At which biaxial strain in the (0001) plane does the in-plane stress of Al5InSb6 (P31m) reach −2.043 GPa, within 0.300 GPa? Calculations with LDA in VASP 6.6.1 answer this. Calculations are available only at the following settings: -2, -1, +1 and +2 %.

The search begins at −2 %, where the result is −2.529 GPa. The value so far is too low. Since more stretching needs more tensile stress, the next setting should lie on the side this indicates, so we try +1 %. It gives 1.158 GPa. Since the target falls between the values at −2 % and +1 %, we try −1 %, which lies between them, and obtain −1.230 GPa. The target of −2.043 GPa lies between the results for −2 % and −1 %, which are neighbouring settings, but neither result is within the tolerance. The closer of the two is −2 %, at −2.529 GPa. A straight line between the two results reaches the target at about −1.6 %.